The task: find the biaxial strain in the (001) plane at which Ba4Sn5PbO15 (P4/mmm) has a minimum direct gap of 0.817 eV, within 0.030 eV. We calculate with PBE in Quantum ESPRESSO. Runs are available at -2, -1, 0, +1 and +2 % and at no other setting, so the answer must be one of these.

A first calculation at 0 % gives 1.047 eV. That is too high, and one run does not show which way to go, so we try +2 %. It gives 0.764 eV. Between 0 % and +2 % the value crosses the target, so +1 % comes next. It yields 0.904 eV. We find no setting within the tolerance. The results for +1 % and +2 % enclose the target, 0.817 eV, and +2 % lies closest at 0.764 eV. Drawing a straight line between the two, we estimate the target at about +1.6 %.